The search covers 14 crystals of space group Cm. Target: an effective electron mass of 0.25 mₑ, within 0.03 mₑ. Each candidate is calculated in turn, with GLLB-SC in GPAW 26.7.0. All crystal structures come from an earlier relaxation with r2SCAN. Earlier calculations give the band gap of each candidate:

```
candidate    band gap (eV)
GaAlN2                 4.6
MgCd3HgSe5             1.4
BaMgI2F2               5.0
Cd5SnSeS5              2.2
Zn2BeHg3S6             1.4
Zn2BeHg3Te6            0.5
Mg2ZnCdSeS3            3.8
Y2SiGeO7               8.0
ZnCd5S6                2.4
Al5GaSb6               1.5
Zn6Se5S                2.4
ZrTi2GeO8              4.7
YScIn2N4               2.2
Cd5SeS4                2.0
```

Among crystals of space group Cm, a larger band gap mostly goes with a larger effective electron mass. Earlier results show this. The choice of candidate follows it.

The search starts with Al5GaSb6. The result is 0.14 mₑ.

This undershoots. The search turns to Cd5SeS4, whose band gap is larger at 2.0 eV. The result is 0.15 mₑ.

That is too low. The next candidate has a larger band gap: ZnCd5S6, at 2.4 eV. It gives 0.17 mₑ.

Too low. GaAlN2, with a larger band gap of 4.6 eV, comes next. It yields 0.26 mₑ.

This is the crystal that was looked for. The search took four runs.